Which of 9 crystals that contain silicon has an effective hole mass of 0.769 mₑ, within 0.100 mₑ? We calculate the effective hole mass with PBE in CP2K 2026.2, one candidate at a time.

For each candidate we already have the band gap from previous calculations:

| candidate | band gap (eV) |
|---|---|
| MgHfZnSiO6 (R3) | 3.93 |
| Hf2SiN4 (Cc) | 2.33 |
| Si6PbC7 (I-4m2) | 0.88 |
| Si4Ge5Sn (I-4m2) | 0.36 |
| AlInSiGeO7 (P1) | 2.73 |
| Si7GeC8 (R3m) | 1.88 |
| SiSn2CO8 (C2) | 2.39 |
| ZrSi2GeO8 (Imm2) | 2.18 |
| Mg4SiGeO8 (C2/m) | 2.99 |

Earlier results for crystals that contain silicon show that those with a larger band gap mostly have a larger effective hole mass. We use this to guide the choice of the next candidate. The search starts with Si4Ge5Sn, which gives 0.100 mₑ. Too low. The next choice is Si6PbC7, with a larger band gap of 0.88 eV, and it yields 0.776 mₑ. This result meets the tolerance, so this crystal is the one we wanted.